Which of 8 crystals that contain gallium had a minimum direct gap of 0.28 eV, to within 0.06 eV, was determined by calculating one candidate at a time with PW91 in Elk. The geometries used here came from an earlier relaxation with PBE.

The known values of mean atomic mass for the candidates were:

| candidate | mean atomic mass (u) |
|---|---|
| GaN (rock salt) | 42 |
| GaAlP2 (P3m1) | 40 |
| GaCuS2 (R3m) | 49 |
| Al2GaAs2P (P3m1) | 51 |
| Al2GaP3 (P3m1) | 36 |
| GaN (wurtzite) | 42 |
| LiGaS2 (R3m) | 35 |
| Al2GaSb3 (P3m1) | 81 |

Among crystals that contain gallium, a higher mean atomic mass had mostly gone with a smaller minimum direct gap in earlier results, and the candidates were chosen accordingly.

Calculation began with GaN (wurtzite), whose minimum direct gap came out at 1.72 eV.

This was too high, so a crystal with a higher mean atomic mass came next: Al2GaSb3, with 81 u. It gave 0.34 eV.

This was the crystal that had been looked for, and the search ended.